Screening crystals of space group P2/m by mean nearest-neighbour distance

We have 13 crystals of space group P2/m and want the one whose mean nearest-neighbour distance is 2.5679 Å, give or take 0.0300 Å. Using PW91 in SIESTA, we compute the mean nearest-neighbour distance candidate by candidate.

The table below gives the mean atomic mass of each candidate, which is known beforehand.

| candidate | mean atomic mass (u) |
|---|---|
| Zr2TiN3 | 45.39 |
| Cr7W | 68.48 |
| Fe2Co2NiPd3 | 75.94 |
| AlInCu2O4 | 41.61 |
| GaInCu2O4 | 46.95 |
| HfTa2NbN4 | 86.17 |
| Al6CoCu4Ru | 48.01 |
| Al3Cu2Ru5 | 71.34 |
| TiNb2N3 | 45.95 |
| ReW6Mo | 173.15 |
| HfTi2NbN4 | 52.89 |
| Ta7W | 181.31 |
| InCu7O4 | 51.97 |

Earlier results give a guide for crystals of space group P2/m: when the mean atomic mass is higher, the mean nearest-neighbour distance is mostly larger as well. We begin with Zr2TiN3, which gives 2.2170 Å. Too low, so we move to a higher mean atomic mass and try Fe2Co2NiPd3 (75.94 u), which gives 2.5798 Å. So Fe2Co2NiPd3 is our crystal, at 2.5798 Å, found after two runs.